Picking a crystal from the crystals that contain tin by its effective electron mass

Target: an effective electron mass of 1.204 mₑ, within 0.040 mₑ, among 11 crystals that contain tin. Calculations are PBE in CP2K, one candidate per run. Earlier calculations give the following band gaps for the candidates:

| candidate | band gap (eV) |
|---|---|
| Hf4TiSiGeSnO16 (Pmmm) | 1.71 |
| GeSn2N4 (I-42d) | 0.43 |
| BaSnO2 (R3m) | 1.77 |
| SnO2 (C222_1) | 1.94 |
| ZnSnP2 (I-42d) | 0.67 |
| MgSnC2N4 (C2/m) | 0.53 |
| Zn4SnS6 (Cc) | 1.29 |
| SnPb4Te5 (I4/mmm) | 0.56 |
| GeSnSe4 (I-4) | 1.42 |
| SiSn2CO8 (C2) | 2.39 |
| SnPO3 (P2_1/c) | 3.81 |

For crystals that contain tin, earlier results suggest that when the band gap is larger, the effective electron mass is mostly larger as well. That guides my next pick.

Candidate 1 is GeSnSe4. Result: 0.278 mₑ.

To bring the value up I chose SnPO3, whose band gap of 3.81 eV is larger. Its result is 1.226 mₑ.

That matches 1.204 mₑ within tolerance, so I have my crystal.